### Locating a crystal of required volume per atom among crystals of space group R3m

Among 11 crystals of space group R3m we look for a crystal whose volume per atom is 20.79 Å³ to within 0.80 Å³. Each candidate is calculated separately with MACE-MPA-0, using MACE 0.3.16. The following table gives the known mean atomic mass of every candidate.

| candidate | mean atomic mass (u) |
|---|---|
| AlIn3Sb4 | 107.31 |
| MgCdSe2 | 73.66 |
| Ge7Sn | 78.39 |
| Al2Ga2InSb5 | 91.70 |
| TaGaC2 | 68.67 |
| YTlSeS | 101.08 |
| HfTiNO | 64.09 |
| Mg4HgSe2S3 | 55.19 |
| EuO | 83.98 |
| Al2Ga2AsN3 | 38.79 |
| InAlSb2 | 96.33 |

The choice is guided by a trend seen in earlier results for crystals of space group R3m: where the mean atomic mass is higher, the volume per atom is mostly larger.

For YTlSeS, chosen first, the result is 28.34 Å³.

The value is too high. Moving to a lower mean atomic mass, we calculate EuO, whose mean atomic mass is 83.98 u, and obtain 20.65 Å³.

This crystal is the one sought, and the search ends.